Using r2SCAN+rVV10 in the unnamed code, we go through 10 crystals that contain oxygen one by one, looking for a band gap of 2.7 eV within 0.2 eV.

Below is the formation energy of each candidate, as found in earlier calculations.

\begin{tabular}{lrr}
\hline
candidate & structure & formation energy (eV/atom) \\
\hline
SnO & P4/nmm & -1.43 \\
ZnCuO2 & P-4m2 & -1.06 \\
Sc2O3 & R-3 & -3.83 \\
Ba3SrO4 & Pm-3m & -2.85 \\
ZrHf2Pb3O9 & Pmm2 & -2.79 \\
SbO2 & C2/c & -1.57 \\
Ba2TaAlO6 & Fm-3m & -3.38 \\
Ba2CuO3 & Immm & -2.25 \\
LaLuGa2O6 & I-42m & -2.96 \\
Ba2YNbO6 & Fm-3m & -3.47 \\
\hline
\end{tabular}

Among crystals that contain oxygen, a higher formation energy has mostly gone with a smaller band gap in earlier results. We use that to guide the choice. First up is Ba2TaAlO6, with a band gap of 4.1 eV. Being too high, this points towards a higher formation energy. The candidate ZrHf2Pb3O9, with a formation energy of -2.79 eV/atom, gives 2.6 eV. So this is the one, and no further candidates need checking.